Biaxial strain in its plane as a control on the effective hole mass of AlGaIn2Se6 (single layer)

For AlGaIn2Se6 (single layer), the question is which biaxial strain in its plane yields an effective hole mass of 0.511 mₑ within 0.006 mₑ. Calculations with PBEsol, carried out in GPAW, provide the answer. Calculations are available only at the following settings: 0, +1.5, +3 and +6 %.

Starting at 0 %, the result is 0.461 mₑ. A value that is too low at the very end of the range leaves only one direction open. The search accordingly moves to +3 %, where the result is 0.522 mₑ. With the target between the values at 0 % and +3 %, a run at the intermediate setting +1.5 % follows. It yields 0.493 mₑ. The search ends without a suitable setting. The target, 0.511 mₑ, falls between the results for +1.5 % and +3 %, two adjacent settings, and neither lies within the tolerance. The nearer result is that of +3 %, at 0.522 mₑ. Interpolating linearly between them suggests the target would be reached near +2.4 %.